Strain along a shortest lattice vector under uniaxial stress as a means to set the band gap of Hf3TeSe5 (single layer)

For Hf3TeSe5 (single layer), the band gap is to reach 1.007 eV, within 0.010 eV. The strain along a shortest lattice vector under uniaxial stress needed for this is found with GLLB-SC calculations in GPAW. These calculations start from structures relaxed with PBE. The calculations cover only the settings -1.6, -0.8, 0, +0.8 and +1.6 %.

A first run is made at 0 %. The result is 1.111 eV. This is too high. One run does not show which way to go. So a second run is made at −1.6 %. It gives 0.897 eV.

A straight line through the last two points crosses the target at about −0.78 %. The run at −0.8 %, the nearest setting, gives 1.005 eV. This meets the target of 1.007 eV within the tolerance. The search is complete.

All runs described above are collected in the following table. They appear in the order of calculation.

| strain (%) | band gap (eV) |
|---|---|
| 0 | 1.111 |
| −1.6 | 0.897 |
| −0.8 | 1.005 |